Among 16 films that contain mercury, the one with a minimum direct gap of 1.90 eV, within 0.06 eV, was sought. The minimum direct gap was calculated for one candidate at a time with PBEsol in GPAW. For each candidate, the mean nearest-neighbour distance is known from previous calculations and is shown in the table below.

<table>
<tr><th>candidate</th><th>crystal structure</th><th>film</th><th>mean nearest-neighbour distance (Å)</th></tr>
<tr><td>HgSe(11-20)</td><td>wurtzite</td><td>8.7 Å</td><td>2.601</td></tr>
<tr><td>Zn2HgSe3(100)</td><td>Imm2</td><td>8.2 Å</td><td>2.432</td></tr>
<tr><td>ZnHgS2(11-20)</td><td>R3m</td><td>4.0 Å</td><td>2.305</td></tr>
<tr><td>Zn2HgSeS2(100)</td><td>Imm2</td><td>7.9 Å</td><td>2.336</td></tr>
<tr><td>Hg2TeS(11-20)</td><td>P3m1</td><td>6.6 Å</td><td>2.569</td></tr>
<tr><td>MgHg2SeS2(100)</td><td>I-4m2</td><td>4.2 Å</td><td>2.450</td></tr>
<tr><td>Cd2HgSeS2(11-20)</td><td>P3m1</td><td>8.4 Å</td><td>2.495</td></tr>
<tr><td>ZnHgSeS(11-20)</td><td>P3m1</td><td>8.0 Å</td><td>2.382</td></tr>
<tr><td>Hg2SeS(110)</td><td>–</td><td>9 Å, S at the surface</td><td>2.529</td></tr>
<tr><td>Mg5Zn3Hg2O10(11-20)</td><td>–</td><td>8 Å, Hg at the surface</td><td>1.918</td></tr>
<tr><td>Cd2HgTeS2(11-20)</td><td>P3m1</td><td>6.4 Å</td><td>2.534</td></tr>
<tr><td>Hg6Te5Se(010)</td><td>Cm</td><td>13.7 Å</td><td>2.729</td></tr>
<tr><td>CdHg2Te3(010)</td><td>Imm2</td><td>6.9 Å</td><td>2.770</td></tr>
<tr><td>HgS(110)</td><td>zinc blende</td><td>16.6 Å</td><td>2.506</td></tr>
<tr><td>Cd2HgSe2S(100)</td><td>Imm2</td><td>4.3 Å</td><td>2.514</td></tr>
<tr><td>Zn3HgS4(010)</td><td>Cm</td><td>7.7 Å</td><td>2.296</td></tr>
</table>

The selection was guided by earlier results for films that contain mercury, in which a larger mean nearest-neighbour distance is mostly accompanied by a smaller minimum direct gap.

The calculation for Cd2HgSeS2(11-20), taken first, gave 1.20 eV.

This result is too low, so a candidate with a smaller mean nearest-neighbour distance was taken next: Zn3HgS4(010), with a mean nearest-neighbour distance of 2.296 Å. It gave 2.00 eV.

Drawing a straight line through the last two results gives a mean nearest-neighbour distance of about 2.321 Å. Calculation of Zn2HgSeS2(100), the nearest remaining candidate at 2.336 Å, yielded 1.54 eV.

A crystal with a smaller mean nearest-neighbour distance was needed after this low value, and ZnHgS2(11-20), at 2.305 Å, was calculated, giving 1.88 eV.

The search was accordingly concluded, this crystal being the one that was looked for.